## Tuning the band gap of BN (P6_3/mmc) by biaxial strain in the (0001) plane

At which biaxial strain in the (0001) plane does the band gap of BN (P6_3/mmc) come to 5.148 eV, to within 0.020 eV? Calculations with G0W0@PBE in VASP 6.6.1 are used to find out. The input structures were relaxed with rVV10 prior to this work. Only the settings -1, 0, +1 and +2 % can be run.

Run 1 at 0 % gives 5.258 eV. The value is too high, and the direction of change is not yet known, so a second run is made at +1 %, giving 5.149 eV. This is within the tolerance, and the search ends.